# Choosing the share of Ga replaced by Al at which BaSrGa8 (C2/m) attains a required density

For BaSrGa8 (C2/m), which share of Ga replaced by Al gives a density of 4.6 g/cm³, within 0.1 g/cm³? We answer this with calculations in MACE, using MACE-MPA-0. The choice of settings is limited to 0, 12.5, 50, 87.5 and 100 %, and no further values can be calculated.

Starting at 100 %, we obtain 3.2 g/cm³.
With the first run already at an end of the range and its value too low, there was just one direction left to go. Moving that way to 87.5 % gave 3.5 g/cm³.
Drawing a straight line through the last two results, we expect the target at about 42 %. The nearest setting we can use is 50 %. It gives 4.6 g/cm³.
The result falls within the tolerance, so no further runs are needed. In all, three runs were made.